## Finding a crystal with a given formation energy among crystals that contain indium

Here the question is which of 9 crystals that contain indium reaches a formation energy of -0.287 eV/atom within 0.060 eV/atom, answered by calculating one candidate at a time with PBEsol in VASP.

The volume per atom of each candidate, known from earlier calculations, is listed in the following table.

| candidate | volume per atom (Å³) |
|---|---|
| AlIn3As4 (Pmm2) | 26.76 |
| Sc9InSn2B3 (P-3m1) | 19.64 |
| ScAlIn2O6 (Cm) | 11.83 |
| AlGa3In4N8 (P-4) | 13.16 |
| ScAl2In3N6 (C2) | 11.02 |
| Al2GaInSbAs3 (P2_1) | 25.54 |
| In2SbAs (P1) | 31.34 |
| InAu3Bi (P2/m) | 22.31 |
| La3InO (Pm-3m) | 25.15 |

The choice of candidates was guided by earlier results for crystals that contain indium, in which those with a larger volume per atom mostly show a higher formation energy. First in line is ScAlIn2O6, yielding -2.392 eV/atom. Since the value is below the target, the next choice is In2SbAs, whose volume per atom is larger at 31.34 Å³. The result is -0.122 eV/atom. Too high. A crystal with a smaller volume per atom is chosen, AlIn3As4 (26.76 Å³), and gives -0.250 eV/atom. This crystal is therefore the one sought, and the search ends here.